## Finding the share of Zr replaced by Hf at which Zr2Cu (C2/m) reaches a target mean nearest-neighbour distance

To find the share of Zr replaced by Hf that gives Zr2Cu (C2/m) a mean nearest-neighbour distance of 2.6109 Å (within 0.0010 Å), I ran a series of PBEsol calculations in the unnamed plane-wave code. Of all the settings one might want, only 0, 25, 50, 75 and 100 % can actually be computed.

A first run at 50 % comes out at 2.6236 Å. This is too high. One run does not show which direction to move in, so the second run is at 75 %, giving 2.6161 Å. The linear estimate from the last two runs is about 92 %. The nearest setting I can use is 100 %, and it gives 2.6103 Å. That counts as a match for the target, and the search is finished after three runs.